## ZnSnO2 (P4mm): finding the pressure that gives a chosen volume per atom

The aim here is to find the pressure that gives ZnSnO2 (P4mm) a volume per atom of 14.6 Å³, within 0.1 Å³. I ran the calculations with r2SCAN+D3(BJ) in the unnamed code. Runs can be done at 0, 1, 2 and 4 GPa and at no other setting.

At 0 GPa, the first run gave 15.5 Å³.

At this point the result was too high. It is known that pressure lowers the volume per atom, and that told me which side to search on. The next setting was 2 GPa, with a result of 14.6 Å³. Since this lies within the tolerance, no further runs were needed. The search took two runs in total.